At which strain along [001] under uniaxial stress does Ba3SrO4 (Pm-3m) have a mean nearest-neighbour distance of 2.7440 Å? A deviation of up to 0.0010 Å is accepted. The search uses MACE-MPA-0 calculations run in MACE. The set of accessible settings is limited to 0, +1.5, +3 and +4.5 %.

The first setting is 0 %. It yields 2.7532 Å. Run 1 used the outermost setting. The value was above the target. Settings past this end do not exist. The search therefore continues inward with +1.5 %. This run gives 2.7434 Å. The target of 2.7440 Å is met within the tolerance. The search stops here.